## The maximum zone-centre phonon frequency without LO shift of crystals of space group Cm compared with a target value

We look for a crystal with a maximum zone-centre phonon frequency without LO shift of 336.3 cm⁻¹, allowing 10.0 cm⁻¹, among 8 crystals of space group Cm. One candidate at a time is calculated with PBE in CP2K 2026.2. For each candidate, the volume per atom is already known from previous calculations:

<table>
<tr><th>candidate</th><th>volume per atom (Å³)</th></tr>
<tr><td>Cs2Sn4Br5Cl5</td><td>36.34</td></tr>
<tr><td>Al3SbAsP</td><td>24.67</td></tr>
<tr><td>Si5GeSn2</td><td>24.39</td></tr>
<tr><td>Ge5Pb3</td><td>30.95</td></tr>
<tr><td>SiGe</td><td>22.05</td></tr>
<tr><td>Al3AgSn</td><td>19.55</td></tr>
<tr><td>SiGe3Pb2</td><td>29.20</td></tr>
<tr><td>AlIn5P2N4</td><td>18.13</td></tr>
</table>

To choose among the candidates, we use what earlier results for crystals of space group Cm show: a larger volume per atom mostly comes with a lower maximum zone-centre phonon frequency without LO shift. The first calculation, for SiGe, gives a maximum zone-centre phonon frequency without LO shift of 470.1 cm⁻¹. Since the result lies above the target, we turn to a crystal with a larger volume per atom. This is SiGe3Pb2, at 29.20 Å³, and it gives 342.3 cm⁻¹. This crystal meets the target of 336.3 cm⁻¹, and the search stops after two runs.